Dependence of the band gap of Al3SbAsP (P3m1) on biaxial strain in the (0001) plane

At which biaxial strain in the (0001) plane does Al3SbAsP (P3m1) attain a band gap of 0.582 eV, to within 0.040 eV? This was determined from r2SCAN calculations performed with VASP 6.6.1. Calculations are available only at the following settings: -4.5, -3, -1.5 and 0 %.

We began at 0 %, which yields 0.795 eV. The first run used the extreme setting and returned a value that was too high. This left settings on a single side of it, of which -1.5 % was tried next. The result was 0.571 eV.

With the target of 0.582 eV reproduced within the tolerance, the search is complete. The exact target of 0.582 eV corresponds, by interpolation between the runs, to about -1.43 %.